### A longitudinal speed of sound to order: choosing from crystals that contain tantalum

Which of 15 crystals that contain tantalum has a longitudinal speed of sound of 8.211 km/s, within 0.200 km/s? I calculated the longitudinal speed of sound with MACE-MPA-0 in MACE 0.3.16, one candidate at a time.

Before choosing, it helps to look at the volume per atom of the candidates, which earlier calculations have already supplied. The table below gathers them.

```json
[
  {"candidate": "Ta4CoRuMo2", "structure": "R-3m", "volume per atom (Å³)": 15.947},
  {"candidate": "Rb2TaNbO6", "structure": "Fm-3m", "volume per atom (Å³)": 13.654},
  {"candidate": "BaSrTa2O6", "structure": "P4/mmm", "volume per atom (Å³)": 13.745},
  {"candidate": "TaNb4C5", "structure": "C2/m", "volume per atom (Å³)": 11.380},
  {"candidate": "TaNbB2O8", "structure": "I-4m2", "volume per atom (Å³)": 9.133},
  {"candidate": "Ba2TaAsO6", "structure": "Fm-3m", "volume per atom (Å³)": 14.704},
  {"candidate": "TaNb2VC4", "structure": "R3m", "volume per atom (Å³)": 10.813},
  {"candidate": "TiTaNb2Co8", "structure": "R3m", "volume per atom (Å³)": 12.696},
  {"candidate": "HfTaNb2C4", "structure": "C2/m", "volume per atom (Å³)": 11.607},
  {"candidate": "Ta5Nb", "structure": "P-3m1", "volume per atom (Å³)": 18.287},
  {"candidate": "Ta4GeSnC4", "structure": "P3m1", "volume per atom (Å³)": 15.633},
  {"candidate": "TaNb3Al4O16", "structure": "Immm", "volume per atom (Å³)": 10.679},
  {"candidate": "Hf2Ta3O10", "structure": "C2/m", "volume per atom (Å³)": 10.608},
  {"candidate": "TaNbN2", "structure": "Amm2", "volume per atom (Å³)": 10.907},
  {"candidate": "TaWSi2", "structure": "Pmc2_1", "volume per atom (Å³)": 14.662}
]
```

To pick the next candidate, I leaned on a pattern seen in earlier results for crystals that contain tantalum: where the volume per atom is larger, the longitudinal speed of sound is mostly lower.

The first candidate is TaNb3Al4O16, and its longitudinal speed of sound comes out as 7.926 km/s.

Falling short of the target, I turned to a crystal with a smaller volume per atom, Hf2Ta3O10 at 10.608 Å³. It gives 5.996 km/s.

The result for Hf2Ta3O10 moved away from the target, against the rule of thumb, so the volume per atom is not all that counts. I carried on with the search. Since the value is too low, I chose TaNbB2O8, with a volume per atom of 9.133 Å³, which is smaller. The result is 8.077 km/s.

So TaNbB2O8 it is, with 8.077 km/s. That took three runs.